A density of 6.113 g/cm³, within 0.200 g/cm³, is to be found among 14 crystals that contain oxygen. Calculations with MACE-MPA-0 in MACE 0.3.16 are carried out for one candidate at a time. The candidates are listed below together with their mean atomic mass, which is already known.

| candidate | structure | mean atomic mass (u) |
|---|---|---|
| ZrHfGeSnO8 | I-4 | 49.09 |
| Sr3ZrRuSnO9 | P3m1 | 47.86 |
| Ba2NbPbO6 | P4/mmm | 67.08 |
| CaCO3 | P321 | 20.02 |
| GaInBi2O6 | R3 | 69.85 |
| KNa2AgO2 | I4mm | 37.49 |
| AlInCu2O4 | C2/m | 41.61 |
| AlInCu2O4 | P-6m2 | 41.61 |
| Zr2HfPb3O9 | P3m1 | 75.10 |
| Sc2Al4GaInO12 | P1 | 28.72 |
| Y2MgO4 | I4/mmm | 38.02 |
| BaSrScTaO6 | P4_2/mmc | 54.69 |
| BaSrZrNbO6 | Pmmm | 50.51 |
| ZnCdGePbO6 | R3 | 55.36 |

The choice is guided by a trend seen in earlier results for crystals that contain oxygen: among them, a higher mean atomic mass mostly goes with a higher density.

1. The first candidate is AlInCu2O4 (P-6m2), for which a density of 5.638 g/cm³ is obtained.
2. Since the value falls short of the target, a candidate with a higher mean atomic mass is chosen, namely ZrHfGeSnO8 (49.09 u). The calculation yields 7.229 g/cm³.
3. To lower the result, a crystal with a lower mean atomic mass is required, and Sr3ZrRuSnO9, with 47.86 u, is selected. It gives 5.777 g/cm³.

It is expected, on the evidence of the completed runs and of the search rule, that the wanted crystal has a mean atomic mass between 47.86 u and 49.09 u. No untried candidate is found in this interval, so the search ends here. Of the crystals computed, Sr3ZrRuSnO9 came closest, with 5.777 g/cm³.